**Finding a crystal with a chosen volume per atom among crystals that contain oxygen**

Calculations with SOGGA in VASP are made for one candidate after another, to find which of 11 crystals that contain oxygen has a volume per atom of 10.206 Å³ within 0.200 Å³. The mean atomic mass is already known for each candidate and is listed below.

```json
[
  {"candidate": "Pt3O4", "structure": "Pm-3n", "mean atomic mass (u)": 93},
  {"candidate": "MgBi2O6", "structure": "P-42_1m", "mean atomic mass (u)": 60},
  {"candidate": "SeO3", "structure": "R-3c", "mean atomic mass (u)": 32},
  {"candidate": "Hf3SiO8", "structure": "Immm", "mean atomic mass (u)": 58},
  {"candidate": "RbTaO3", "structure": "cubic perovskite", "mean atomic mass (u)": 63},
  {"candidate": "MgBi2O6", "structure": "P4_2/mnm", "mean atomic mass (u)": 60},
  {"candidate": "MgTiO3", "structure": "R-3", "mean atomic mass (u)": 24},
  {"candidate": "SrTiO3", "structure": "R-3", "mean atomic mass (u)": 37},
  {"candidate": "LiTaO3", "structure": "cubic perovskite", "mean atomic mass (u)": 47},
  {"candidate": "W2S5O", "structure": "I4/mmm", "mean atomic mass (u)": 68},
  {"candidate": "WO3", "structure": "P6/mmm", "mean atomic mass (u)": 58}
]
```

Previous calculations on crystals that contain oxygen show a tendency for the volume per atom to be larger when the mean atomic mass is higher, and this informs the selection. Starting with SrTiO3, the result is 12.975 Å³. As the value is above the target, MgTiO3 is tried next, having a lower mean atomic mass (24 u). It yields 10.157 Å³. This matches the target of 10.206 Å³ within the tolerance, so the search is complete.